**Target maximum zone-centre phonon frequency without LO shift of Ge2TeSe (P4/mmm): search over the pressure**

At which pressure does Ge2TeSe (P4/mmm) reach a maximum zone-centre phonon frequency without LO shift of 105 cm⁻¹, within 1 cm⁻¹? This is answered with AM05 calculations in VASP 6.6.1. Only the settings 0, 0.5, 1, 1.5 and 2 GPa are available for calculation.

Run 1 is at 0 GPa and gives 96 cm⁻¹. At the starting setting, which lies at one end of the range, the value came out too low. All remaining candidates lie on one side of this setting. Of these, 0.5 GPa was run next. Its result is 101 cm⁻¹. From a straight line through the last two results, the target lies at about 0.90 GPa. The next run is at 1 GPa and gives 105 cm⁻¹. This result matches the target of 105 cm⁻¹ within the tolerance. The search ends here, after three runs.